**Finding the biaxial strain in the (0001) plane at which SiGe (wurtzite) reaches a target volume per atom**

Calculations with Tersoff in LAMMPS are used to find the biaxial strain in the (0001) plane at which the volume per atom of SiGe (wurtzite) equals 21.744 Å³ within 0.080 Å³. The choice is limited to 0, +1.5, +3 and +4.5 %, since calculations are possible at these settings and at no others.

Starting at +3 %, the result is 22.292 Å³.

It is known that stretching a crystal usually gives it more volume. Because the current value is too high, the next run used 0 % and obtained 21.272 Å³.

A straight line through the last two runs reaches the target at about +1.4 %. The nearest available setting, +1.5 %, gives 21.776 Å³.

This is within the tolerance. The search is complete after three runs.